**Lattice parameter a of Os (hcp) as a function of pressure**

The pressure at which the lattice parameter a of Os (hcp) reaches 2.7212 Å, within 0.0008 Å, is sought by calculations with PBEsol in ABINIT. Calculations can be carried out at 0, 2.5, 5 and 7.5 GPa and at no other settings.

The first run, at 0 GPa, gives 2.7271 Å. Because pressure usually shortens the lattice parameters, and the value so far is too high, the search was moved to 2.5 GPa. A value of 2.7216 Å was found. This is within the tolerance, and the search ends after two runs.